We search among 12 single layers for a crystal with an electron affinity of 5.08 eV, within 0.09 eV. We calculate the electron affinity for one candidate at a time with rev-vdW-DF2 in VASP 6.6.1. For each candidate, the band gap is known from earlier calculations, as the following table shows.

```
candidate    band gap (eV)
ZnCl2                4.439
ScFeCl6              0.639
ZrS3                 1.094
BaSnF4               3.990
HfSn2S6              0.949
As2S3                1.966
V2Sn3O8              2.191
MoCl3                0.461
GeAs                 1.367
BP                   0.929
BiSb3Te3Se3          0.569
SbAsO4               3.461
```

The choice of candidates follows a trend seen in earlier results for single layers. In these, a larger band gap usually comes with a smaller electron affinity.

The first candidate is ZnCl2, whose electron affinity comes out at 3.52 eV.

A smaller band gap should raise the result, so we calculate V2Sn3O8, with 2.191 eV, and find 3.60 eV.

The value falls short of the target. We therefore choose BiSb3Te3Se3, whose band gap is smaller at 0.569 eV, and obtain 4.81 eV.

The result lies below the target, which points to MoCl3 with its smaller band gap of 0.461 eV. It yields 5.05 eV.

This crystal is therefore the one we look for, and the search ends.